At which strain along the line at right angles to a shortest lattice vector under uniaxial stress does the electron affinity of CrAgP2Se6 (single layer) reach 4.66 eV, within 0.01 eV? LDA calculations in CP2K 2026.2 answer this. The geometries used here were relaxed with PBEsol in an earlier step. Only the settings 0, +1.2, +2.4 and +3.6 % can be computed.

A first calculation at 0 % returns 4.60 eV. An extreme setting was tried first and returned a value below the target. The search continues on the one side left, with +1.2 %, which gives 4.64 eV. Still short of the target after a step in the right direction. Going on to +3.6 % gives 4.70 eV. A straight line through the two latest results meets the target near +2.0 %, so the next run uses +2.4 % and gives 4.67 eV. That result meets the target of 4.66 eV within the tolerance. The search stops after four runs.